### PtWSe4 (P2/m): mean nearest-neighbour distance against pressure

For PtWSe4 (P2/m), the pressure is adjusted until the calculated mean nearest-neighbour distance lies within 0.0009 Å of 2.5329 Å. All runs use rev-vdW-DF2 in VASP 6.6.1. Runs can be performed at 0, 1, 2 and 4 GPa, and at no other setting.

Run 1: at 0 GPa, result 2.5418 Å.

The current result is too high, and pressure usually brings the atoms closer together. The search therefore moves to 1 GPa. Result: 2.5369 Å.

From the last two runs a linear estimate gives about 1.8 GPa, so the next run is at 2 GPa, the nearest setting to it. It returns 2.5323 Å.

The tolerance is met, and no further runs are needed. The search took three runs.